I am searching for the biaxial strain in the (0001) plane that brings the volume per atom of CaZn2Sb2 (P-3m1) to 25.23 Å³, within 0.03 Å³. Each run is an r2SCAN calculation in GPAW 26.7.0. For this, I am restricted to runs at -1.5, -1, -0.5 and 0 %.

At 0 % the result is 25.43 Å³. Result is too high. From physics, stretching a crystal usually gives it more volume. Next I ran -0.5 %, and it gave 25.25 Å³. Close enough to 25.23 Å³. Search done.